Adjusting pressure to reach a chosen volume per atom in La2TiRuO6 (Fm-3m)

Goal: a volume per atom of 11.52 Å³ (within 0.05 Å³) for La2TiRuO6 (Fm-3m), to be reached by adjusting the pressure. All runs used LDA in Quantum ESPRESSO 7.5. Runs were possible only at 0, 5, 10 and 15 GPa.

A first calculation at 5 GPa gave 11.43 Å³.

Since the value was too low and pressure lowers the volume per atom, the setting was moved to 0 GPa. That run gave 11.67 Å³.

Between the neighbouring settings 0 GPa and 5 GPa the result crossed the target, 11.52 Å³, but neither run landed within the tolerance. Best result: 5 GPa, giving 11.43 Å³. A straight-line estimate placed the target near 3.1 GPa.